**Solution: the biaxial strain in the (0001) plane needed for a given density of InAg3 (P-3m1)**

Problem: find the biaxial strain in the (0001) plane for which the density of InAg3 (P-3m1) is 9.63 g/cm³, within 0.03 g/cm³. Method: calculations with r2SCAN, carried out in VASP. Only the settings -2.4, -1.2, 0, +1.2 and +2.4 % are available for the runs, so the answer has to be one of these.

We start at +2.4 %. The result is 9.37 g/cm³. It is known that stretching a crystal usually lowers its density. Since the value so far is too low, this points the search toward +1.2 %, and that setting gives 9.50 g/cm³. A linear estimate based on the last two runs gives about 0.0 %. Running at the nearest setting, 0 %, yields 9.64 g/cm³. Since this value lies within the tolerance, no further run is needed.